This section seeks the pressure that brings the lattice parameter c of GaInP2 (Cm) to 6.956 Å, within 0.003 Å. The calculations are done with PBE+D3 in SIESTA. Within this work, runs are possible at 0, 0.5, 1, 1.5 and 2 GPa and at no other settings.

Starting at 0 GPa, the calculation gives 6.989 Å.

It is known that pressure usually shortens the lattice parameters. With the present value too high, the next run therefore uses 1 GPa, which yields 6.957 Å.

The tolerance is satisfied at this point, which concludes the search.